For Pb5Te2SeS2 (I4mm), the pressure is varied until the density comes to 7.91 g/cm³, within 0.02 g/cm³. The calculations use r2SCAN in VASP 6.6.1. Calculations are limited to 0, 0.5, 1, 1.5 and 2 GPa.

The first run, at 0 GPa, gives 7.63 g/cm³. The search moves to 0.5 GPa, because the value is too low and pressure raises the density. At 0.5 GPa the result is 7.73 g/cm³.

A linear estimate from the last two runs puts the target near 1.40 GPa. The next run is at 1.5 GPa, the closest setting available, and gives 7.92 g/cm³. This is within the tolerance, and the search ends after three runs.